### Adjustment of thickness of a film with (110) faces to reach the required band gap of GaAlAs2 (I-42d)

The task is to determine the thickness of a film with (110) faces that brings the band gap of GaAlAs2 (I-42d) to 1.215 eV within 0.020 eV. All runs use mBEEF in VASP. Structures: relaxed in advance with HSE06, not with the method used for these values. The accessible settings are limited to 6, 10, 14 and 18 Å.

A first calculation at 6 Å returns 0.677 eV.

Result of the first run, made at an extreme setting: too low. This leaves settings on one side only. 10 Å is run next and gives 1.216 eV.

1.216 eV at 10 Å is within tolerance. The search is complete.